Finding the biaxial strain in the (0001) plane that gives MoSe2 (R3m) the wanted in-plane stress

The goal is an in-plane stress of -3.74 GPa for MoSe2 (R3m), with a tolerance of 0.30 GPa, and the setting we vary is the biaxial strain in the (0001) plane. Each run is an LDA calculation in GPAW. We can only run the calculation at a fixed set of settings, namely -1.5, -0.75, +0.75 and +1.5 %.

We start at +0.75 % and get 1.68 GPa.

The value so far is too high. We know that more stretching needs more tensile stress, so the next setting should lie on the side that corrects this. That points to -1.5 %, which gives -3.63 GPa.

This result is within the tolerance, which ends the search.